# Biaxial strain in the (001) plane and the mean nearest-neighbour distance of Si4Ge3SnC2 (Cm)

This section asks one question. What biaxial strain in the (001) plane gives Si4Ge3SnC2 (Cm) a mean nearest-neighbour distance of 2.077 Å, within 0.001 Å? Runs with MACE-MPA-0 in MACE settle it. Only the settings -2, -1, 0, +1 and +2 % are available for runs.

First, a run at 0 %. It gives 2.083 Å. The value so far is too high. It is known that stretching a crystal usually moves its atoms apart. The next run therefore used −1 % and gave 2.077 Å. This is within the tolerance, and the search ends.